Target: a density of 6.383 g/cm³ for Pb2SbBr (P3m1), within 0.006 g/cm³. Setting: biaxial strain in the (0001) plane. Method: PET-OMat-S in UPET. Runs can be done only at -0.75, 0, +0.75 and +1.5 %, and at no other settings.

First up is 0 %, giving 6.450 g/cm³. The value so far is too high. Since stretching a crystal usually lowers its density, the next run uses +1.5 %, which gives 6.369 g/cm³. The target lies between the results at 0 % and +1.5 %, so the next run is at +0.75 %, between the two. It gives 6.401 g/cm³. This one has no exact answer. +0.75 % and +1.5 % sit next to each other and their results enclose 6.383 g/cm³, but both are outside the tolerance. +1.5 % gives the closest value, 6.369 g/cm³. Drawing a straight line between the two results, the target would be reached at around +1.17 %.